**Exercise: adjusting the share of Mg replaced by Cd to set the band gap of MgO (rock salt)**

For MgO (rock salt), which share of Mg replaced by Cd gives a band gap of 0.8 eV, to within 0.1 eV? Calculations with r2SCAN, run in VASP 6.6.1, will tell us. Calculations can only be run at the following settings: 0, 25, 50 and 75 %.

A first run at 75 % yields 0.4 eV. At the extreme setting the value is too low. With no setting further out to try, the search has to continue on the opposite side, and 25 % is the next candidate. Its result is 1.8 eV. A straight line through the last two runs reaches the target at about 61 %. The nearest available setting is 50 %, which gives 1.0 eV. No available setting meets the target. The results for the neighbouring settings 50 % and 75 % bracket 0.8 eV, yet both lie outside the tolerance. The best we can do is 50 %, which gives 1.0 eV, and linear interpolation puts the target at roughly 58 %.